The task is to pick out, from 11 films with (110) faces, one that has an electron affinity of 0.8 eV within 0.1 eV. We calculate the electron affinity for a single candidate at a time with HSE06@PBE, run in GPAW. The geometry of each crystal was taken from a previous relaxation, which used PBEsol as its method. Before we start, it helps to look at what earlier calculations tell us. The following table gives the band gap for each candidate.

```
candidate,crystal structure,film,band gap (eV)
RbH(110),rock salt,10.5 Å,3.1
Ga3AsP2(110),Cmc2_1,3.8 Å,2.9
MgCdTe2(110),I-42d,6.9 Å,2.6
BP(110),–,"10 Å, P at the surface",1.3
ZnCdTe2(110),I-42d,8.9 Å,2.4
AgGaS2(110),I-42d,10.0 Å,2.8
ZrO2(110),I4_1/amd,8.5 Å,5.6
LiGaS2(110),Pna2_1,10.1 Å,3.0
BaTe(110),–,"10 Å, Ba at the surface",2.3
SiSn(110),zinc blende,"6.4 Å, H-capped",2.0
In5Sb2P3(110),–,"10 Å, Sb at the surface",0.8
```

To choose among the candidates, we rely on earlier results for films with (110) faces. In those, a larger band gap has mostly been accompanied by a smaller electron affinity.

A first calculation for ZnCdTe2(110) gives 3.3 eV. The result is too high. Following our rule, we turn to RbH(110), which has a larger band gap of 3.1 eV, and obtain 0.8 eV. With this result we have found the crystal we were after, and no further calculations are needed. In total, the search for 0.8 eV took two runs.